**A search over crystals that contain oxygen for a chosen value of volume per atom**

Among 16 crystals that contain oxygen, we look for one with a volume per atom of 11.6 Å³, within 0.3 Å³. The volume per atom is calculated with SevenNet-0+D3(BJ) in SevenNet 0.13.0 for one candidate after another. The table below lists the mean atomic mass of each candidate, which is already known.

\begin{tabular}{lr}
\hline
candidate & mean atomic mass (u) \\
\hline
CdO (wurtzite) & 64.20 \\
LiTa2CuO6 (R3) & 52.84 \\
MgSn5O6 (P4mm) & 59.49 \\
NaAsH4O5 (P2\_1/m) & 16.54 \\
BaMgTe2O7 (Ama2) & 48.08 \\
MgNb2O6 (Pbcn) & 34.01 \\
NbGaO4 (C2/m) & 37.77 \\
ScAlO3 (R3c) & 23.99 \\
Y2Cu3BiO6 (C2/m) & 56.12 \\
SiSnCO6 (P2) & 28.31 \\
ScVO4 (I4\_1/a) & 26.65 \\
LaAlO3 (I4/mcm) & 42.78 \\
TiAl2PbO6 (P4/mmm) & 40.50 \\
Ta5NbO15 (P1) & 58.94 \\
LaLuY2O6 (P3m1) & 58.77 \\
Nb4Cu2O11 (C2/m) & 39.69 \\
\hline
\end{tabular}

For crystals that contain oxygen, earlier results suggest that mean atomic mass and volume per atom mostly rise together. A candidate with a higher mean atomic mass is therefore likely to have a larger volume per atom, and we choose accordingly. The first candidate is BaMgTe2O7, and its volume per atom comes out as 14.3 Å³. Since we are above the target, we choose a crystal with a lower mean atomic mass. MgNb2O6, at 34.01 u, gives 11.6 Å³. That is close enough to the target of 11.6 Å³, so this crystal is our answer.